### Matching a target effective electron mass within a set of crystals that contain iron

The task is to find, among 8 crystals that contain iron, a crystal whose effective electron mass is 2.7 mₑ within 0.1 mₑ. We use LDA in CP2K and calculate one candidate after the other. The structures used here come from an earlier relaxation with PBE. From earlier calculations we already know the band gap of every candidate. Here they are:

| candidate | structure | band gap (eV) |
|---|---|---|
| GaFeAs2O6 | R3m | 0.652 |
| GaFeSbAsO6 | R3 | 0.501 |
| AlFe2BiO6 | R3 | 0.599 |
| Fe2SbAsS2 | Pc | 0.568 |
| GaFeSb2O6 | R3 | 0.697 |
| AlFeBi2O6 | R3 | 0.988 |
| FeAsO3 | R3m | 0.973 |
| LaFe2BiO6 | R3 | 0.895 |

To choose the next candidate, we use a trend seen in earlier results for crystals that contain iron: those with a larger band gap mostly have a larger effective electron mass.

Starting with GaFeAs2O6, we get an effective electron mass of 2.0 mₑ. Since we are below the target, we move to a larger band gap and try GaFeSb2O6, with a band gap of 0.697 eV. This gives 2.7 mₑ. The result is within the tolerance, and this crystal is the one the search was after.